### Tuning the transverse strain of TiSiN2O (Cc) through the strain along [001] under uniaxial stress

The aim is to find the strain along [001] under uniaxial stress at which TiSiN2O (Cc) has a transverse strain of 0.15 %, to within 0.03 %. The runs use PBEsol in GPAW 26.7.0. Only a fixed set of settings can be run here: -1, -0.5, +0.5 and +1 %.

At +1 %, the result is −0.27 %. The value so far is too low. Since a crystal that is stretched in one direction usually shrinks across it, the next setting to try is −0.5 %. It gives 0.13 %. Close enough to the target of 0.15 %. The search ends after two runs.